## Search over strain along [100] under uniaxial stress for a target band gap in Al2Ga4As3P3 (Pm)

For Al2Ga4As3P3 (Pm), the strain along [100] under uniaxial stress is adjusted until the band gap comes to 1.831 eV, within 0.010 eV. The band gap is calculated with HSE06@PBE in GPAW. The structures used here come from an earlier relaxation with r2SCAN. Runs are available only at 0, +1.2, +2.4 and +3.6 %.

The first setting is +2.4 %. It gives 1.745 eV.
The result is too low. To learn the direction, a second run is made at +1.2 %. It gives 1.834 eV.
The search finished after two runs. The last result is within the tolerance.
An exact value of 1.831 eV would lie at about +1.24 %, by interpolation between the runs.